This search goes through 8 crystals of 5 elements to find one with an effective electron mass of 0.361 mₑ, within 0.009 mₑ. The effective electron mass is calculated for one candidate at a time, using PBE in GPAW 26.7.0. The crystal structures had been relaxed with PBEsol before these calculations.

Earlier calculations give the minimum direct gap for each candidate:

```
candidate           minimum direct gap (eV)
ScAlGa4In2O12 (P1)                      2.1
Zn6Cd2TeSeS6 (Pm)                       0.7
BaSrHfTiO6 (F-43m)                      2.5
MgSc2Ga2CdO8 (Pm)                       2.6
MgScGaSnN4 (Pm)                         1.3
BaSrZrPbO6 (F-43m)                      2.7
MgSc2In2CdO8 (Pm)                       1.8
MgSc2Al2CdO8 (Pm)                       3.1
```

Earlier results for crystals of 5 elements show that those with a larger minimum direct gap mostly have a larger effective electron mass. We use that to pick the next candidate.

First up is MgSc2Al2CdO8, with an effective electron mass of 0.462 mₑ. To bring the value down, we choose a crystal with a smaller minimum direct gap, namely MgSc2Ga2CdO8 (2.6 eV). The result is 0.366 mₑ. The result falls inside the tolerance, so this crystal is the one we were after.